Which of the crystals that contain niobium has the desired formation energy

Among 10 crystals that contain niobium, the task is to identify a crystal whose formation energy equals -0.596 eV/atom within 0.100 eV/atom. Each candidate in turn is calculated with r2SCAN in VASP 6.6.1.

Earlier calculations provide the mean nearest-neighbour distance of each candidate, and the table below summarises them.

```
candidate	structure	mean nearest-neighbour distance (Å)
NbWC	P4/nmm	2.0988
NbVO5	Cm	1.7673
TaNbAl2O8	P2	1.8933
TiTaNbC3	Pm	2.1931
ZrNbSiGe	Pmmm	2.6819
Sr2NbAlO6	P4/mmm	2.0835
ZrTa2Nb2MoN6	P-6	2.0803
Ta2Nb2RuMoN6	P-6	2.0590
NbAl6Mo	P4/mmm	2.6921
Nb2WO6	P4_2/mnm	2.0038
```

The choice was guided by a trend seen in earlier results for crystals that contain niobium, namely that a larger mean nearest-neighbour distance mostly comes with a higher formation energy. For Nb2WO6, the first candidate, the formation energy is -2.525 eV/atom. The value falls short of the target, and the search therefore moves to a larger mean nearest-neighbour distance. For ZrNbSiGe, with a mean nearest-neighbour distance of 2.6819 Å, the result is -0.413 eV/atom. With the result too high, TiTaNbC3 is chosen next for its smaller mean nearest-neighbour distance of 2.1931 Å. It gives -0.867 eV/atom. At this point the search comes to an end without a match. Taken together, the results so far and the rule that guided the search place the wanted crystal at a mean nearest-neighbour distance between 2.1931 Å and 2.6819 Å, yet none of the candidates not yet tried falls in that interval. The closest result was that of ZrNbSiGe, at -0.413 eV/atom.